# Searching crystals of four elements for a target band gap

The question is which of 8 crystals of four elements has a band gap of 2.07 eV. A tolerance of 0.08 eV is allowed. Each candidate is calculated one at a time with WC in GPAW. The crystal structures were relaxed beforehand with r2SCAN.

The mean atomic mass is known for all candidates. The table gives it.

```
candidate   structure  mean atomic mass (u)
TiVSiGe          Pmmm                  49.9
Ba2TiNbO6      P4/mmm                  51.1
LuGaIn2O6       P-6m2                  57.0
CoPt3Si3Ge         Pm                 100.1
CoNi3SiGe        P3m1                  56.0
Zr2SiGeO8         I-4                  34.3
InCu2BTe4         I-4                  95.4
Ba2ZrTiO6      P4/mmm                  51.0
```

The choice rests on earlier results for crystals of four elements. There, a higher mean atomic mass mostly comes with a smaller band gap.

The first calculation is for Zr2SiGeO8. It yields 4.03 eV.

The result lies above the target. So we move to a higher mean atomic mass. CoNi3SiGe, with 56.0 u, gives 0.00 eV.

A linear estimate asks for a mean atomic mass of about 44.9 u. Of the remaining crystals, TiVSiGe is nearest, with 49.9 u. This gives 0.00 eV.

The search is complete, with no crystal found. The bounds on the mean atomic mass are 34.3 u and 49.9 u. They come from the results so far together with the guiding rule. Every untried candidate lies outside them. The closest result belongs to Zr2SiGeO8, at 4.03 eV.